Candidate by candidate, PBEsol calculations in the unnamed code test 10 crystals that contain scandium for an elastic constant C11 within 10 GPa of 329 GPa.

Each candidate's formation energy comes from earlier calculations and appears in the table below.

\begin{tabular}{lrr}
\hline
candidate & structure & formation energy (eV/atom) \\
\hline
ScGaO3 & R3c & -2.7369 \\
ScAlN2 & P3m1 & -1.5351 \\
ScAl2InO6 & R3 & -2.8166 \\
ScAlN2 & P4/mmm & -1.5375 \\
Sc3AlN4 & P4/mmm & -1.8025 \\
ScAl3C3 & P-6m2 & 0.2704 \\
ScAl2GaO6 & R3 & -2.8883 \\
YSc2InN4 & I-4m2 & -1.3891 \\
MgSc2N & P6\_3/mmc & -1.0465 \\
ScCuSe2 & I-42d & -0.9364 \\
\hline
\end{tabular}

In earlier results for crystals that contain scandium, candidates whose formation energy is higher mostly have an elastic constant C11 that is lower. This guides which one the search tries.

We begin with ScAl2GaO6, which gives 389 GPa. To bring the value down, we try ScGaO3, with a formation energy of -2.7369 eV/atom, which is higher. It returns 329 GPa. This crystal fits the target, and the search finishes after two runs.